For NbV2MoS6 (R3), what biaxial strain in the (0001) plane gives a volume per atom of 16.090 Å³ within 0.010 Å³? Calculations with PBEsol, done in VASP, will tell us. The available settings are 0, +0.5, +1 and +1.5 %. Any answer therefore has to be one of these values.

A first run at 0 % returns 16.015 Å³.

The result so far is too low. Since stretching a crystal usually gives it more volume, the next setting should lie on the side that corrects this, so we ran +0.5 %, which gave 16.085 Å³.

This meets the target within the tolerance, and the search stops here. All together, two runs were made.